Picking a crystal by its minimum direct gap among crystals of four elements

Which of these 15 crystals of four elements has a minimum direct gap of 2.328 eV, within 0.100 eV? We'll check them one by one, using PBE in GPAW.

We already know the mean nearest-neighbour distance of each candidate from earlier calculations. Here they are.

```
candidate,structure,mean nearest-neighbour distance (Å)
Pb3TeSeS,Imm2,3.04
MgZnGeO3,P3m1,2.02
Al2Ga2AsP3,Fmm2,2.40
CsSnBrCl2,P4/mmm,3.07
Li3LaBiP,P3m1,2.74
TiSiPb2O6,P4/mmm,2.04
RbK3SeO4,R3m,2.19
LaLuAl2O6,P-3m1,1.96
Ba2SrTi3O9,P3m1,2.06
ScTaSn2O6,Pmm2,2.01
LaYCu2O4,C2/m,1.96
CdBiS2Br,C2/m,2.66
MgZrAl2O6,R32,1.93
Li2NbSbS6,R3,2.42
Na2TaNbO6,R-3,2.08
```

Here is a useful trend. Among crystals of four elements, when the mean nearest-neighbour distance is larger, the minimum direct gap is mostly smaller. Earlier results show this. We follow it.

For MgZrAl2O6, the minimum direct gap is 3.720 eV. That's our starting point. Too high. So next we want a larger mean nearest-neighbour distance. That's Li2NbSbS6, at 2.42 Å. It gives 0.566 eV. Put a straight line through the last two results. It puts the target at a mean nearest-neighbour distance of about 2.15 Å. Of those left, RbK3SeO4 comes closest, at 2.19 Å. It gives 1.700 eV. From the last two points, a straight line gives a mean nearest-neighbour distance of roughly 2.06 Å. Ba2SrTi3O9 is closest among the rest, at 2.06 Å. We get 2.653 eV. The straight line through the last two results hits the target near 2.10 Å in mean nearest-neighbour distance. Of the crystals left, Na2TaNbO6 is nearest, with 2.08 Å. It comes out at 2.270 eV. So this is the crystal we were looking for.